Finding the biaxial strain in the (001) plane that gives K2TaNbO6 (P4mm) the wanted minimum direct gap

Here the target is a minimum direct gap of 2.45 eV for K2TaNbO6 (P4mm), within 0.01 eV, and the quantity we vary is the biaxial strain in the (001) plane. Calculations are done with PBE in GPAW. Keep in mind that calculations are available only at -1.6, -0.8, 0, +0.8 and +1.6 %, so the answer has to be one of these settings.

We start at −1.6 % and obtain 2.49 eV. Result of the first run, at an extreme setting: too high. Settings on one side are therefore excluded, and 0 % is run next. It gives 2.40 eV. Drawing a straight line through the last two results, we expect the target at about −0.89 %. The nearest setting we can use is −0.8 %, and it gives 2.45 eV. This is within the tolerance, so the search stops here.